# NbAlRu2 (Heusler): matching a target density by varying the pressure

We searched for the pressure that gave NbAlRu2 (Heusler) a density of 9.41 g/cm³, within 0.02 g/cm³. The calculations used r2SCAN in VASP 6.6.1. Runs were possible only at 0, 3, 6, 9 and 12 GPa.

The search began at 12 GPa, which gave 9.50 g/cm³. We had a value that was too high. The physics was clear: pressure raises the density. So 6 GPa came next. Its result was 9.31 g/cm³.

Fitting a straight line to the last two points gave about 9.2 GPa. At 9 GPa, the nearest available setting, the value was 9.41 g/cm³. The result was close enough to the target of 9.41 g/cm³. The search ended after three runs.

The table shows each run in turn, from the first to the last.

```
pressure (GPa)  density (g/cm³)
12                         9.50
6                          9.31
9                          9.41
```